Which of 12 crystals that contain aluminium has a formation energy of -0.52 eV/atom, within 0.07 eV/atom? We calculate the formation energy with optB88-vdW in SIESTA, one candidate at a time.

The following table lists the candidates together with their known mean atomic mass.

\begin{tabular}{lr}
\hline
candidate & mean atomic mass (u) \\
\hline
Al3Rh (Cu3Au type) & 45.96 \\
AlFePtRh (Pmmm) & 95.20 \\
NaLiAl2S4 (C222\_1) & 26.52 \\
InAlN2 (P3m1) & 42.45 \\
Al3Ag (P-6m2) & 47.20 \\
AlGaInN3 (P3m1) & 42.26 \\
Al3Ag (Cu3Au type) & 47.20 \\
Sc2AlInN4 (Cmmm) & 35.97 \\
AlN (zinc blende) & 20.49 \\
HfTi3AlN3 (P-6m2) & 48.89 \\
Al4SbN3 (Cm) & 33.96 \\
AlIn5Sb2As4 (Pmm2) & 95.36 \\
\hline
\end{tabular}

The choice is guided by earlier results for crystals that contain aluminium, in which a higher mean atomic mass mostly goes with a higher formation energy. AlGaInN3 is the first candidate. Its result is -0.80 eV/atom. The result is too low. Going to a higher mean atomic mass leads us to HfTi3AlN3 (mean atomic mass 48.89 u), with a result of -1.77 eV/atom. This goes against the rule: HfTi3AlN3 is further from the target, not closer. The mean atomic mass evidently does not decide everything, and the search goes on. Because the last result is too low, the next choice is AlFePtRh, a crystal with a higher mean atomic mass (95.20 u). It gives -0.56 eV/atom. This matches the target of -0.52 eV/atom within the tolerance, so this crystal is the one we were looking for, found after three runs.